## Screening crystals of space group R-3m for a chosen maximum zone-centre phonon frequency without LO shift

Which of 8 crystals of space group R-3m has a maximum zone-centre phonon frequency without LO shift of 221.0 cm⁻¹, within 10.0 cm⁻¹? I calculated the maximum zone-centre phonon frequency without LO shift with rVV10 in VASP, one candidate at a time.

Earlier calculations give the volume per atom of all candidates, as listed below.

\begin{tabular}{lr}
\hline
candidate & volume per atom (Å³) \\
\hline
CoCl2 & 20.7 \\
GeSnN2 & 13.6 \\
MgGa2Se4 & 25.2 \\
PbSb2Te2S2 & 30.1 \\
Sb2As2S3 & 24.4 \\
HfGeN2 & 13.2 \\
ZrGeN2 & 13.4 \\
CdCl2 & 25.3 \\
\hline
\end{tabular}

I relied on a trend seen in earlier results for crystals of space group R-3m: where the volume per atom is larger, the maximum zone-centre phonon frequency without LO shift mostly falls. I started with GeSnN2, which gives 436.1 cm⁻¹. Since the result is too high, the next candidate has a larger volume per atom. I chose Sb2As2S3 (24.4 Å³), which gives 267.1 cm⁻¹. The linear estimate from the last two results is a volume per atom of about 27.3 Å³. Among the remaining crystals, CdCl2 with 25.3 Å³ is nearest, and its result is 224.9 cm⁻¹. I therefore take this crystal as the answer to the search, after three runs in total.